## Search among crystals of space group I-4 for a set band gap

Goal: among 13 crystals of space group I-4, find one with a band gap of 0.667 eV (tolerance 0.100 eV). Each candidate is calculated separately in VASP 6.6.1 at the SCAN level. Before these calculations, all structures had been relaxed using PBEsol. Candidates with their known mean atomic mass:

| candidate | mean atomic mass (u) |
|---|---|
| Mg2SiSnSb4 | 85 |
| Mg2SiSnAs4 | 62 |
| Si5GeN8 | 23 |
| RbLaAu4O8 | 81 |
| TlGe2SbN4 | 66 |
| La8Sn5Pb | 137 |
| LiZnPS4 | 33 |
| Mg2SiSnP4 | 40 |
| CaCu2SnSe4 | 75 |
| AlInHgTe4 | 122 |
| Mg2SiSnN4 | 31 |
| ZnGa2S4 | 48 |
| In2HgTe4 | 134 |

Choice of candidate uses a trend from earlier results: among crystals of space group I-4, those with a higher mean atomic mass mostly have a smaller band gap.

The first calculation, for ZnGa2S4, gives 2.921 eV. To bring the value down, AlInHgTe4 is chosen (mean atomic mass 122 u, higher). Result: 1.227 eV. Since the value is too high, a crystal with a higher mean atomic mass is chosen next. This is La8Sn5Pb, with 137 u, and it gives 0.000 eV. The last two results, joined by a straight line, point to a mean atomic mass of about 129 u. Taking In2HgTe4, at 134 u, gives 0.723 eV. In2HgTe4 meets the target with 0.723 eV, after four runs.